Searching over strain along [100] under uniaxial stress for a target onset of strong absorption in W3MoO12 (I4mm)

At which strain along [100] under uniaxial stress does the onset of strong absorption of W3MoO12 (I4mm) come to 2.30 eV, within 0.01 eV? I answered this with r2SCAN (shifted to the G0W0@r2SCAN gap) calculations in VASP. The settings are limited to -2.4, -1.2, 0, +1.2 and +2.4 %, so any run has to use one of them.

My first run was at -1.2 %. It gave 2.37 eV.

The value is too high, and one run alone does not show the direction. A second run at 0 % gave 2.29 eV.

Since this lies within the tolerance, no further runs were needed. The search took two runs in total.